We want the strain along [11-20] under uniaxial stress at which CdO (wurtzite) has a uniaxial stress of -1.281 GPa, within 0.100 GPa. The calculations for this are done with PET-OMat-S in UPET. Only the settings -2, -1, +1 and +2 % can be used for the runs, so we have to pick from this list.

Our first run is at +1 %. It gives 0.567 GPa.

The current result is too high. We can use what we know, namely that more stretching needs more tensile stress, to pick -2 % as the next setting. It gives -1.339 GPa.

This result is within the tolerance, and we are done after two runs.